Density of NaLaTa2O6 (P4/mmm) as a function of biaxial strain in the (110) plane

Calculations with PBEsol in VASP locate the biaxial strain in the (110) plane that brings the density of NaLaTa2O6 (P4/mmm) to 7.91 g/cm³, within 0.02 g/cm³. Values exist only at -2, -1, 0, +1 and +2 %, with no intermediate settings.

At 0 % the result is 8.05 g/cm³.

The value so far is too high. Since stretching a crystal usually lowers its density, the next run uses +1 %, which gives 7.97 g/cm³.

A straight line through the last two runs reaches the target at about +1.7 %, and the nearest available setting, +2 %, gives 7.90 g/cm³.

The result matches the target of 7.91 g/cm³ within the tolerance, so the search ends after three runs.